Find, among 14 crystals of space group Cm that contain tellurium, one with a band gap of 0.769 eV within 0.070 eV. Each candidate is calculated in turn with PBEsol in VASP 6.6.1.

For each candidate, the mean atomic mass is given:

```
candidate,mean atomic mass (u)
Cd6Te5Se,116
Mg5TeSeS3,42
Ni2TeS,69
Ga3InTe2S4,71
Ge4SnTe3Se2,95
Mn2TeSe,79
ZnCd2Te3,112
GaSb3Te4Se2,110
Zn3Cd3Te5Se,104
Mg5PbTeSe4S,67
Ba2Sn2Te3Se3,113
Cd5PbTeSe3S2,100
Zr2Sn2Te3SeS4,84
Mn2SiTeO7,34
```

Earlier results for crystals of space group Cm that contain tellurium show mean atomic mass and band gap mostly moving in opposite directions: a higher mean atomic mass, a smaller band gap. The next candidate is chosen accordingly.

Candidate 1 is Ba2Sn2Te3Se3, which gives 0.000 eV. The result is below the target, so we move to a lower mean atomic mass and take Zr2Sn2Te3SeS4, at 84 u. Result: 0.000 eV. To bring the value up, we choose a lower mean atomic mass. Mg5TeSeS3 has 42 u and gives 1.840 eV. A straight line through the last two results puts the target at a mean atomic mass of about 66 u. Of the crystals left, Mg5PbTeSe4S comes nearest (67 u), and it gives 1.417 eV. Too high, so the next pick has a higher mean atomic mass: Mn2TeSe, 79 u, giving 0.768 eV. The search ends here: this crystal is the one sought, after five runs.